# Finding the thickness of a film with (10-10) faces at which ZnS (P6_3mc) reaches a target band gap

Target: a band gap of 2.39 eV ± 0.02 eV for ZnS (P6_3mc). Runs with PBEsol+D3 in SIESTA 5.4.2 vary the thickness of a film with (10-10) faces until the target is met. The geometries are those relaxed beforehand with PBE. Runs are possible only at 6.7, 10, 13.3 and 16.7 Å.

A run at 10 Å opens the search with 2.13 eV. The result falls short of the target. With one run the direction is unknown, so the next run uses 6.7 Å, which gives 2.40 eV. This lies within the tolerance, so the search ends after two runs.